To find the biaxial strain in the (001) plane that gives TiO2 (C2/m) an in-plane stress of 4.79 GPa (within 0.50 GPa), I ran Quantum ESPRESSO with PBE at several settings. The calculations can only be done at -1.6, -0.8, +0.8 and +1.6 %, so those are the values to pick from.

At +0.8 %, the result was 2.57 GPa. The value is too low. From physics, more stretching needs more tensile stress. So the next run uses +1.6 %. The result is 4.97 GPa.

This lies within the tolerance of the target. The search took two runs. Between the runs, an interpolation puts exactly 4.79 GPa near +1.540 %.